At which biaxial strain in its plane does the density of states near the Fermi level of ZrTaSe4 (single layer) reach 0.46 states/eV per atom? A deviation of 0.01 states/eV per atom is allowed. The runs use PBE in VASP 6.6.1. The settings at which a calculation may be performed are restricted to 0, +0.8, +1.6 and +3.2 %.

At 0 %, the first run yields 0.38 states/eV per atom.

The first run used a setting at one end of the range. Its result was too low. Only settings on one side remain. The next run uses +1.6 %. It gives 0.41 states/eV per atom.

The last step went the right way but not far enough. So the next run is further on, at +3.2 %. It gives 0.46 states/eV per atom.

The value is close enough to the target. No further runs are needed.

Below is a summary of all runs. They follow the order in which they were carried out.

```
strain (%)  DOS within 0.2 eV of the Fermi level (states/eV per atom)
0                                                                0.38
1.6                                                              0.41
3.2                                                              0.46
```